### Finding a crystal with a wanted mean nearest-neighbour distance among crystals of four elements

Here we look for a crystal with a mean nearest-neighbour distance of 2.67 Å, within 0.03 Å, among 17 crystals of four elements. One candidate at a time is calculated with optB88-vdW using CP2K.

The following table shows the mean atomic mass of each candidate, known in advance.

\begin{tabular}{lrr}
\hline
candidate & structure & mean atomic mass (u) \\
\hline
Hf3Ti2WN6 & C2/m & 75 \\
ZrMoTeSe3 & P3m1 & 92 \\
AlGaInAs3 & P3m1 & 73 \\
Zr2HfCN2 & P3m1 & 67 \\
K2NaAlF6 & Fm-3m & 24 \\
Al5AgWMo & P4/mmm & 65 \\
VWSi3Ge & Cm & 65 \\
YScAlN3 & P3m1 & 34 \\
ZnTlAsSe & R3m & 106 \\
Hf4TeSe2S5 & Cm & 97 \\
Cs2PdBr3Cl & Amm2 & 92 \\
VWSi2Ge2 & P4/mmm & 73 \\
CsLuCdSe3 & Cmcm & 110 \\
Zn5Hg2Te6Se & Imm2 & 112 \\
Hf3Ti2TaN6 & C2/m & 75 \\
ZnSi4PbN2 & P-6m2 & 52 \\
ZrHfTi2Te8 & P2/m & 116 \\
\hline
\end{tabular}

Earlier results for crystals of four elements show that those with a higher mean atomic mass mostly have a larger mean nearest-neighbour distance. We can use this to guide the choice.

We begin with ZnSi4PbN2. Its calculated mean nearest-neighbour distance is 2.29 Å.

This is too low, so a crystal with a higher mean atomic mass is taken next: ZrMoTeSe3, with 92 u. It gives 2.68 Å.

Here we have found the crystal we wanted, after two runs.